The task is to find, among 12 crystals of space group P6_3mc, a crystal whose volume per atom is 42.900 Å³ within 0.500 Å³. The calculations use PET-MAD-S 1.6+D3(BJ) in UPET. They are done one candidate at a time.

We already know the mean atomic mass of every candidate. It is listed below:

```
candidate	mean atomic mass (u)
ZnTe	96
HfSiC2	58
GaS	51
WTeSe	130
CaAlBiO	73
GaSe	74
BiTeBr	139
PbI2	154
GaTe	99
SnS2	61
Ta3SeI7	137
Hg3AsSe4I	124
```

Earlier results on crystals of space group P6_3mc help here. Where the mean atomic mass is higher, the volume per atom is mostly larger. The next candidate is chosen on this basis. The first candidate is GaS. Its volume per atom comes out as 21.373 Å³. We are below the target. We pick a crystal with a higher mean atomic mass. That is PbI2, with 154 u, and it gives 42.672 Å³. The target was 42.900 Å³. This crystal meets it, so the search stops here.